The search concerns which of 11 crystals that contain antimony has a shear modulus of 26.34 GPa to within 0.70 GPa. Candidates are evaluated one by one using AM05 in SIESTA. The following table lists the candidates together with their volume per atom, taken from earlier calculations.

| candidate | structure | volume per atom (Å³) |
|---|---|---|
| AlGaIn2Sb4 | P-42m | 32.3 |
| TaAg2SbO6 | R-3 | 12.1 |
| BaMg2Sb2 | P-3m1 | 32.0 |
| InSb | zinc blende | 35.4 |
| GaAlSb2 | R3m | 29.4 |
| In4Sb3P | P-43m | 32.9 |
| GaIn2Sb3 | P3m1 | 33.4 |
| YSb | rock salt | 28.7 |
| PtSb | NiAs type | 20.9 |
| NaMgSb | P4/nmm | 27.4 |
| SnSb | rock salt | 28.6 |

Among crystals that contain antimony, a lower shear modulus has mostly been found together with a larger volume per atom in earlier work. The selection is guided accordingly.

The first candidate, GaAlSb2, yields a shear modulus of 31.30 GPa. The value exceeds the target, so a candidate with a larger volume per atom is chosen. For BaMg2Sb2 (32.0 Å³), 26.04 GPa is obtained. This crystal is therefore the one sought, and the search was ended after two runs.